**Crystals that contain tungsten with a prescribed formation energy**

The target is a formation energy of -0.43 eV/atom, within 0.02 eV/atom, among 12 crystals that contain tungsten. Each candidate is calculated in turn with PET-OMat-S, using UPET 0.3.1.

Earlier calculations give the mean nearest-neighbour distance of each candidate, as listed below.

```
candidate,structure,mean nearest-neighbour distance (Å)
WP,WC type,2.4657
TiW,P4/mmm,2.6622
WSi2,P6_422,2.5776
TaRu9W2,P-3m1,2.7137
NbW4MoC6,P-6m2,2.2041
W5Mo2,Fmmm,2.7491
CrW3CN3,P3m1,2.1465
ZrW2,cubic Laves,2.8655
TiWN2,R-3m,2.1376
Al4W4Bi3Sb,Imm2,2.7854
Cr3W2N5,P-6m2,2.1031
CoNiW2,Pmmm,2.6451
```

For crystals that contain tungsten, earlier results show that the formation energy is mostly higher where the mean nearest-neighbour distance is larger. This rule guides which candidate comes next.

1. For WSi2, the first candidate, the calculation gives -0.26 eV/atom.
2. Too high a value calls for a smaller mean nearest-neighbour distance. The candidate WP, with 2.4657 Å, is calculated next and gives -0.42 eV/atom.

This is the crystal the search was looking for, found after two runs.